Using UPET with PET-OMat-S, we change the biaxial strain in the (10-10) plane for CoNiRuSi6 (P3m1) until its volume per atom lies within 0.01 Å³ of 13.85 Å³. You can run the calculation at 0, +0.5, +1 and +1.5 %, but at no other setting.

At 0 %, the first result is 13.79 Å³. So far the result is too low, and stretching a crystal usually gives it more volume. The search therefore moves to +1 % and obtains 13.88 Å³. The linear estimate from the last two runs is about +0.67 %, so the next run is at +0.5 %, the closest available setting: 13.83 Å³. The search ends without a match. +0.5 % and +1 % are adjacent settings whose results bracket 13.85 Å³, but neither is within the tolerance. Closest: +0.5 %, giving 13.83 Å³. A straight line between the two reaches the target near +0.70 %.

All runs described above appear below in the order in which they were carried out.

```
strain (%)  volume per atom (Å³)
0                          13.79
1                          13.88
0.5                        13.83
```